Finding the biaxial strain in its plane at which ZrHfS4 (single layer) reaches a given minimum direct gap

The question is this. At which biaxial strain in its plane does the minimum direct gap of ZrHfS4 (single layer) reach 0.84 eV, within 0.02 eV? Calculations with LDA in SIESTA will answer it. A prior relaxation with PBEsol provided the crystal structures. Runs are possible at -1, 0, +1 and +2 %, and at no other setting.

The first run, at 0 %, gives 0.97 eV. The result lies too high. A single run cannot tell us the direction. A second run at -1 % gives 0.84 eV. This lies within the tolerance of the target, so the search ends.